# Tuning the band gap of GeSe (single layer) by biaxial strain in its plane

Calculations with HSE06 in VASP determine the biaxial strain in its plane at which the band gap of GeSe (single layer) comes to 1.59 eV, within 0.03 eV. Structures used here come from an earlier relaxation with PBEsol. Runs are available only at -1.5, 0, +1.5 and +3 %.

At 0 %, the first result is 1.35 eV. This is too low, and one run does not show which way to go. A second run at +1.5 % gives 1.49 eV. A linear estimate from the last two results puts the target near +2.6 %. The closest setting is +3 %, which gives 1.60 eV. This meets the target of 1.59 eV within the tolerance, and the search stops after three runs.